## A crystal with a set effective electron mass, sought among crystals of space group Pmm2 that contain sulfur

A search is made among 10 crystals of space group Pmm2 that contain sulfur for an effective electron mass of 0.179 mₑ, within 0.008 mₑ. One candidate at a time is calculated, with PBEsol in Quantum ESPRESSO.

The candidates and their band gap, taken from earlier calculations:

```json
[
  {"candidate": "ZnCdSeS", "band gap (eV)": 0.9},
  {"candidate": "Mg3ZnSeS3", "band gap (eV)": 2.5},
  {"candidate": "CaZnSO", "band gap (eV)": 1.8},
  {"candidate": "Ca2Zn2SO3", "band gap (eV)": 1.3},
  {"candidate": "MgZnSeS", "band gap (eV)": 2.0},
  {"candidate": "Ca2Zn2S3O", "band gap (eV)": 1.6},
  {"candidate": "Mg2ZnHgTe3S", "band gap (eV)": 0.5},
  {"candidate": "Zn4TeSeS2", "band gap (eV)": 1.1},
  {"candidate": "BeCdSeS", "band gap (eV)": 1.5},
  {"candidate": "Zn4TeSe2S", "band gap (eV)": 0.9}
]
```

Among crystals of space group Pmm2 that contain sulfur, a larger band gap has mostly gone with a larger effective electron mass in earlier results. The choice is guided by this.

The search starts with Mg3ZnSeS3, for which an effective electron mass of 0.217 mₑ is obtained. Above target, so the next candidate has a smaller band gap: MgZnSeS at 2.0 eV, giving 0.176 mₑ. This crystal meets the target. The search was completed in two runs.